The volume per atom of Zr2Nb3CN4 (Immm) was to be brought to 11.12 Å³, within 0.02 Å³, by choosing the biaxial strain in the (001) plane. Each run used PBE in Quantum ESPRESSO 7.5. Runs were possible only at -3, -2, -1 and 0 %.

A first calculation at -1 % returned 11.34 Å³. The value so far was too high. Since stretching a crystal usually gives it more volume, the next run used -3 %, which gave 11.13 Å³. That met the target of 11.12 Å³ within the tolerance, which closed the search.